Among 9 films that contain tungsten, a crystal with a surface energy of 3.738 J/m² (tolerance 0.100 J/m²) was sought. Each candidate was calculated in turn with LDA in SIESTA.

From earlier calculations, the mean nearest-neighbour distance was available for every candidate:

```
candidate     crystal structure    film  mean nearest-neighbour distance (Å)
W2Mo(001)                  Fmmm  13.4 Å                               2.6627
Nb2WMo2(001)               C2/m   8.2 Å                               2.6076
HfWO4(100)               P4/nmm   3.5 Å                               1.9665
TiWO4(001)              P-42_1m  11.6 Å                               1.9101
SrWO4(001)               I4_1/a   8.9 Å                               1.9035
WO2(100)                 rutile  12.3 Å                               1.9273
TaW2(001)                  Fmmm   6.7 Å                               2.7179
WMo2(001)                  Fmmm   6.7 Å                               2.6479
IrWO4(010)                 Cmmm  13.4 Å                               1.9415
```

Previous results for films that contain tungsten had shown that a larger mean nearest-neighbour distance was mostly accompanied by a higher surface energy, and the next pick was based on this.

SrWO4(001) was calculated first. Its surface energy came out at 0.675 J/m². To bring the value up, a larger mean nearest-neighbour distance was needed. TaW2(001), at 2.7179 Å, was calculated and returned 3.916 J/m². A straight-line estimate through the two latest results pointed to a mean nearest-neighbour distance near 2.6732 Å. Among the candidates left, W2Mo(001) (2.6627 Å) was closest. Its result was 3.750 J/m². The requirement was met, and no further crystals were examined.